Using PBEsol in the unnamed plane-wave code, candidates from 9 crystals of space group P4/mmm that contain sulfur are calculated one after the other until one has a density within 0.1 g/cm³ of 7.6 g/cm³.

The mean atomic mass of each candidate is already known and is listed below.

```
candidate  mean atomic mass (u)
Sr6SiSN2                  61.39
Li4SO                     12.64
Sr2CrHgS4                 69.51
HgGeTeS                  108.22
Sr6GeSN2                  65.84
Zn2SeS                    60.45
NaTaSO2                   53.60
ZnHgTeS                  106.41
HfSF2                     62.14
```

Within crystals of space group P4/mmm that contain sulfur, earlier results mostly pair a higher mean atomic mass with a higher density. The selection follows this.

For NaTaSO2, the first candidate, the calculated density is 5.9 g/cm³.

Below target, so the next pick is Sr2CrHgS4, whose mean atomic mass, 69.51 u, is higher. Result: 4.3 g/cm³.

The result for Sr2CrHgS4 moved away from the target, against the rule of thumb, so mean atomic mass is not all that counts. The search goes on. With the value too low, HgGeTeS comes next for its higher mean atomic mass of 108.22 u, and it gives 7.6 g/cm³.

This is the crystal we were looking for, so the search stops here.